The target is a maximum gap near the Fermi level of 4.08 eV, with a tolerance of 0.20 eV, among 10 point defects in crystals that contain silicon. Each candidate is calculated in turn with PBE in VASP. For each candidate, the distance to the site's neighbours is already known from earlier calculations:

| candidate | crystal structure | defect | mean distance to neighbours (Å) |
|---|---|---|---|
| Cr2SiO4 | Fddd | Ge-doped, cell of 28 atoms | 1.77 |
| Si3Ge2O10 | C2 | In-doped, cell of 30 atoms | 2.05 |
| MgSiO3 | Imm2 | Ge-doped, cell of 30 atoms | 1.90 |
| SiO2 | P3_121 | 11.1% B | 1.47 |
| BaAlSiH | P3m1 | 25% P, +0.5% biaxial strain in the (0001) plane | 2.55 |
| Si9Ge | Cm | P-doped, cell of 30 atoms | 2.35 |
| SiC | I-4m2 | In-doped, −1.2% biaxial strain in the (001) plane, cell of 32 atoms | 2.14 |
| Si2GeN4 | Cc | Se-doped, cell of 28 atoms | 2.29 |
| Si5Ge2C | I-4 | As-doped, cell of 32 atoms | 2.41 |
| Al2SiO5 | Pnma | Y-doped, cell of 32 atoms | 2.20 |

For point defects in crystals that contain silicon, earlier results suggest that the maximum gap near the Fermi level is mostly smaller where the distance to the site's neighbours is larger. Candidates are chosen with this in mind. First in line is BaAlSiH with 25% P, with a maximum gap near the Fermi level of 0.51 eV. Too low. The search turns to Ge-doped MgSiO3, whose distance to the site's neighbours of 1.90 Å is smaller, and finds 3.95 eV. The search ends here, since this crystal meets the target of 4.08 eV.